# Density of Si4GeSn (I-4m2) as a function of biaxial strain in the (001) plane

We search for the biaxial strain in the (001) plane that brings the density of Si4GeSn (I-4m2) to 3.632 g/cm³ ± 0.007 g/cm³, using PET-OMAD-S in UPET 0.3.1. The accessible settings are limited to 0, +1.5, +3 and +4.5 %.

The search begins at 0 %, with a result of 3.732 g/cm³. The search moves to +1.5 %, because the value is too high and stretching a crystal usually lowers its density. The result there is 3.680 g/cm³. A straight line through the last two results puts the target near +2.9 %. We run the nearest available setting, +3 %, and get 3.631 g/cm³. The tolerance is met, and the search concludes.